This entry determines, by PBE calculations in the unnamed plane-wave code, the isotropic strain at which CsPbBr3 (cubic perovskite) attains a pressure of 0.7 GPa within 0.1 GPa. I can only run calculations at the following settings: -3, -2.4, -1.8, -1.2 and -0.6 %.

The run at -3 % comes first and gives 2.1 GPa. With the value too high at this point, I use the fact that compressing the lattice raises the pressure. Accordingly I run -2.4 % next, which gives 1.6 GPa. From the last two runs, a straight line points to about -1.32 %. At -1.2 %, the nearest available setting, the result is 0.7 GPa. This meets the target of 0.7 GPa within the tolerance, so no further run is needed.

For reference, here are all the runs described so far, in the order they were made.

```
strain (%),pressure (GPa)
-3,2.1
-2.4,1.6
-1.2,0.7
```